## Search among crystals that contain gallium for a crystal with a prescribed bulk modulus

We sought which of 11 crystals that contain gallium has a bulk modulus of 84 GPa, within 5 GPa, calculating the bulk modulus one candidate at a time with PBEsol in CP2K. Earlier calculations provide the volume per atom for every candidate, as summarized below.

```
candidate     structure  volume per atom (Å³)
Al2GaInS6         P-3m1                 19.81
AlGaSe3             R-3                 21.33
GaSb        zinc blende                 29.45
AlGaS3              R-3                 17.75
Li2GaPt           F-43m                 13.48
GaN         zinc blende                 11.55
Sc2AlGaS5O           Cm                 18.26
Al2GaN3            P3m1                 10.93
GaInN2           P4/mmm                 11.40
GaAlAs2             R3m                 23.39
AlGaIn2O6            R3                 11.06
```

The choice among the candidates is guided by earlier results for crystals that contain gallium, in which a larger volume per atom mostly came with a lower bulk modulus.

For the first candidate, AlGaSe3, the calculation gives 73 GPa.

Being too low, this led us to a candidate with a smaller volume per atom, namely Al2GaInS6 (19.81 Å³), for which the calculation gives 85 GPa.

As this value agrees with 84 GPa within the tolerance, this is the crystal sought, and the search ends here.